**Search for the biaxial strain in the (110) plane that yields a target density in GeSn (zinc blende)**

A target density of 5.556 g/cm³ for GeSn (zinc blende), within 0.008 g/cm³, is approached by varying the biaxial strain in the (110) plane, with each run computed using PET-MAD-S 1.6 in UPET 0.3.1. The accessible settings were limited to -2.25, -1.5, -0.75 and 0 %, and no intermediate values were considered.

The first run, at -0.75 %, gives 5.510 g/cm³. The current value was too low. Given that stretching a crystal usually lowers its density, a run at -1.5 % was carried out, and 5.562 g/cm³ was found. This result is within the tolerance, so the search was concluded. An interpolated setting of about -1.413 % is obtained for a value of exactly 5.556 g/cm³.